The target is a Young's modulus of 258.5 GPa, within 7.0 GPa. The candidates are 9 crystals that contain niobium. They are calculated one after the other with SevenNet-0 in SevenNet.

For each candidate, the formation energy is known from earlier calculations. The table shows these values.

```
candidate            formation energy (eV/atom)
TaNbMn4 (F-43m)                         -0.2270
TaNbAl2Se8 (C2/m)                       -0.6367
Zr2TiNbSi4 (Pm)                         -0.8284
TaNb3N4 (Imm2)                          -1.0336
Ba3NbSn2O9 (P-3m1)                      -2.4313
TaNbB2O8 (Pmma)                         -2.6180
ScNbFe4 (F-43m)                         -0.2775
NbW4MoSi8Ge4 (Amm2)                     -0.3083
Nb3MoN4 (P-6m2)                         -0.7811
```

We rely on a trend seen in crystals that contain niobium. There, the Young's modulus is mostly lower when the formation energy is higher. The trend applies only to crystals that contain niobium.

1. First comes TaNbAl2Se8. The calculated Young's modulus is 64.2 GPa.
2. The value falls short. A lower formation energy should help, so TaNbB2O8 (-2.6180 eV/atom) is next. It gives 350.4 GPa.
3. Since the result is too high, the next choice is TaNb3N4, with a higher formation energy of -1.0336 eV/atom. The calculation gives 255.3 GPa.

This crystal is the one we were looking for. The search ends after three runs.